An effective electron mass of 0.19 mₑ, within 0.02 mₑ, is sought among 11 crystals that contain zinc. Candidates are calculated one after another with r2SCAN in VASP. All structures were first relaxed with PBEsol. The values were then calculated on these structures. Earlier calculations provide the band gap of all candidates. They are collected in the table below.

```
candidate            band gap (eV)
Zn4TeSe3 (P3m1)               1.12
MgZnSe2 (Pmc2_1)              2.54
Zn3CdTe4 (P3m1)               1.52
Mg5ZnO6 (Cmmm)                3.55
La2ZrZnO6 (R-3)               4.32
SrZnO2 (P4/mmm)               0.41
MgZn4O5 (R3m)                 1.44
Mg2ZnCdO4 (Pmm2)              1.95
MgZn3Cd4Te8 (I-4m2)           1.54
LiZnPTe2Se2 (C2)              1.14
Mg2ZnCdS4 (Cm)                2.74
```

For crystals that contain zinc, earlier results link a larger band gap with a larger effective electron mass in most cases. The choice of the next candidate followed this rule.

The search begins with Mg5ZnO6, which gives 0.35 mₑ.

The value is too high. The search moves to a smaller band gap. Mg2ZnCdS4, with 2.74 eV, gives 0.22 mₑ.

A straight line through the last two results puts the target at a band gap of about 2.55 eV. Of the remaining candidates, MgZnSe2 comes nearest, with 2.54 eV. It gives 0.18 mₑ.

This crystal is the one sought. The search needed three runs in total.